Finding a crystal with the right density among crystals of three elements

The task is to pick, from 10 crystals of three elements, the one whose density is 6.27 g/cm³ within 0.20 g/cm³. We work through the candidates one by one, using PBE in CP2K 2026.2. Before starting, it helps to list what we already know: the mean atomic mass of every candidate.

| candidate | structure | mean atomic mass (u) |
|---|---|---|
| LaPt2Si2 | I4/mmm | 117.0 |
| YNi2P2 | I4/mmm | 53.6 |
| BaCa2As2 | Cmc2_1 | 73.5 |
| SiGe3Sn2 | Cm | 80.6 |
| ScNiSb | half-Heusler | 75.1 |
| MgPbSe2 | R-3m | 97.4 |
| CoRu3Si8 | Pmmm | 48.9 |
| PdPtGe | I-4m2 | 124.7 |
| Sn3PbO8 | Cmmm | 57.6 |
| ZrHf2Al | Pmm2 | 118.8 |

When we look at earlier results for crystals of three elements, a higher mean atomic mass tends to go with a higher density. That gives us a sensible way to choose.

We start with LaPt2Si2. The calculation gives 10.44 g/cm³.

We are above the target, so we go to BaCa2As2, whose mean atomic mass of 73.5 u is lower. This gives 3.86 g/cm³.

If the mean atomic mass and the result were linked by a straight line, the target would sit at about 89.4 u. We choose MgPbSe2, whose mean atomic mass of 97.4 u is closest, and get 6.29 g/cm³.

This crystal matches the target closely enough, and the search is complete.